Search among films that contain tellurium for a wanted electron affinity

Among 15 films that contain tellurium, one with an electron affinity of 4.697 eV to within 0.040 eV was sought. Candidates were calculated one at a time with HSEsol in VASP 6.6.1. Structural relaxation had been carried out separately with PBEsol, prior to the calculations reported here.

For reference, the table below lists the band gap of all candidates, taken from earlier calculations.

\begin{tabular}{lrrr}
\hline
candidate & crystal structure & film & band gap (eV) \\
\hline
TaAlTeO3(001) & – & 10 Å, Te at the surface & 0.576 \\
Ge2BiSbTe5(010) & Cm & 12.1 Å & 0.981 \\
MgHgTeSe(11-20) & P3m1 & 4.4 Å & 2.868 \\
RbInTe2(101) & – & 8 Å, Rb at the surface & 2.080 \\
RhAsTe(001) & P2\_13 & 15.4 Å & 0.567 \\
Sc2GeTe2Se2(100) & Imm2 & 8.4 Å & 1.004 \\
SnTe(001) & rock salt & 12.6 Å & 0.582 \\
ZnCdHgTe3(11-20) & P3m1 & 9.0 Å & 1.877 \\
Pb2TeS(11-20) & R-3m & 8.7 Å & 1.597 \\
SrTe(110) & rock salt & 9.4 Å & 2.403 \\
PbTe(001) & rock salt & 16.1 Å & 1.142 \\
ZnHg2Te2Se(100) & Imm2 & 8.8 Å & 1.382 \\
Sn2Sb2Te5(010) & Cm & 12.4 Å & 0.837 \\
Pb5Te4Se(11-20) & R-3m & 4.5 Å & 1.606 \\
Sb4Te3Se3(010) & C2/m & 8.3 Å & 1.131 \\
\hline
\end{tabular}

Earlier results for films that contain tellurium show that those with a larger band gap mostly have a smaller electron affinity. This trend guided the choice of candidates.

Calculation starts with Sb4Te3Se3(010), which gives 4.075 eV. Below target. Next is RhAsTe(001), chosen for its smaller band gap (0.567 eV), with the result 4.698 eV. Because this result lies within the tolerance, this crystal is the one sought, identified after two runs.